The goal is a mean nearest-neighbour distance of 2.173 Å for W3Mo5N8 (Cm), within 0.001 Å. We change the biaxial strain in the (001) plane and calculate the mean nearest-neighbour distance with PET-MAD-S 1.6, using UPET. Only the settings -2, -1, 0, +1 and +2 % can be used for the runs.

First we calculate at 0 %. This gives 2.164 Å.

With +2 % we get 2.173 Å. We chose this setting because the last value was too low and stretching a crystal usually moves its atoms apart.

The result is within the tolerance. The search is done.